**Dependence of the mean nearest-neighbour distance of Si4GeC3 (P-43m) on biaxial strain in the (001) plane**

The question addressed is at which biaxial strain in the (001) plane the mean nearest-neighbour distance of Si4GeC3 (P-43m) comes to 2.0075 Å, within 0.0010 Å. It is answered with PBEsol calculations in VASP 6.6.1. Runs are possible only at the following settings: 0, +1, +2 and +3 %.

The first run, at 0 %, gives 1.9910 Å. The value obtained so far is too low. Since stretching a crystal usually moves its atoms apart, +1 % was run next, and 1.9974 Å was obtained. A straight-line estimate through the last two points gives about +2.6 %. The nearest available setting is +3 %, and it yields 2.0114 Å. The last two runs, joined by a straight line, point to about +2.4 %. The nearest setting that can be used is +2 %, where 2.0043 Å is found. The search ends without a setting being found. The results for +2 % and +3 %, which are neighbours among the available settings, enclose 2.0075 Å, yet both lie outside the tolerance. +2 % comes closest, at 2.0043 Å. By linear interpolation, 2.0075 Å would be reached at about +2.5 %.